Ba2ZrTiO6 (Fm-3m): setting the change in volume per atom with the pressure

The question here is at which pressure the change in volume per atom of Ba2ZrTiO6 (Fm-3m) reaches −7.21 %, within 0.30 %. We answer it with rigid-ion Morse calculations in LAMMPS 22 Jul 2025. The available settings are limited to 5, 10, 15 and 20 GPa.

At 20 GPa, the first calculation yields −8.94 %. The value from the first run, made at one end of the range of settings, is too low. The remaining candidates all lie on one side of it. Taking 10 GPa next, we get −5.06 %.

A linear estimate from the last two runs points to about 15.5 GPa. The nearest setting we can use is 15 GPa, and it gives −7.12 %. This lies within the tolerance around the target of −7.21 %, and the search stops after three runs.